The goal is to find the strain along [010] under uniaxial stress at which the mean nearest-neighbour distance for Zr2HfWSi4 (Pm) comes to 2.553 Å, within 0.001 Å. I ran PET-OMAD-S calculations in UPET 0.3.1 at several settings. Runs are limited to -3, -2, -1 and 0 %, and no other settings are available.

The first setting tried is -3 %, which gives 2.539 Å.

The current value is too low, and stretching a crystal usually moves its atoms apart. That makes -1 % the sensible next step. It gave 2.553 Å. That's within the tolerance, so the search is done.